Task: find the biaxial strain in the (001) plane at which the density of MnFeNi5Pd (Amm2) reaches 8.687 g/cm³, within 0.020 g/cm³. Calculations use PBE in VASP 6.6.1. Calculations are restricted to the settings -3, -1.5, 0, +1.5 and +3 %.

The initial calculation is made at -3 % and returns 9.168 g/cm³. The result so far is too high, and stretching a crystal usually lowers its density. On that basis the search continues with -1.5 %, which returns 9.032 g/cm³. Fitting a straight line to the last two results puts the target near +2.3 %. A run at +3 %, the nearest available setting, yields 8.698 g/cm³. This agrees with the target within tolerance, which ends the search.